### Finding the pressure that gives Y2AgO4 (I4/mmm) a chosen lattice parameter a

For Y2AgO4 (I4/mmm), the lattice parameter a depends on pressure. Which value gives 3.9541 Å, within 0.0040 Å? PET-OMAD-S calculations in UPET decide. The choice of settings is fixed. Calculations can be done at 0, 4, 8 and 16 GPa, and at no other values.

We start at 0 GPa. The result is 4.0034 Å. Our value is too high. Because pressure usually shortens the lattice parameters, the search moves toward 4 GPa. That run gives 3.9788 Å.

Draw a straight line through the last two results. It hits the target at about 8.0 GPa. We run the nearest setting, 8 GPa, and get 3.9569 Å. The search ends at 8 GPa. Its value of 3.9569 Å lies within the tolerance. Total: three runs.